The task is to find which of 12 crystals of space group Imm2 has a shear modulus of 41 GPa, within 2 GPa. The shear modulus is calculated for one candidate at a time with PET-OMAD-S in UPET.

Earlier calculations provide the mean nearest-neighbour distance for the candidates as follows.

| candidate | mean nearest-neighbour distance (Å) |
|---|---|
| AlGaInSb3 | 2.6878 |
| AlNiCu | 2.4883 |
| Hg3TeSeS | 2.6401 |
| Al3As2P | 2.3998 |
| Si5Sn | 2.3841 |
| Cd5TeSe4 | 2.6490 |
| Al5Sb3As2 | 2.5285 |
| In3SbAsP | 2.6375 |
| Al2InAs3 | 2.4818 |
| In5Sb2P3 | 2.5953 |
| Si4Ge3Sn3 | 2.4812 |
| Ti2NbCN2 | 2.1138 |

The choice of candidate follows a trend from earlier results for crystals of space group Imm2: where the mean nearest-neighbour distance is larger, the shear modulus is mostly lower.

First calculated is Al3As2P. Its shear modulus comes out as 37 GPa. Too low. The next candidate, Si5Sn, has a smaller mean nearest-neighbour distance of 2.3841 Å and gives 40 GPa. This crystal meets the target of 41 GPa, found after two runs.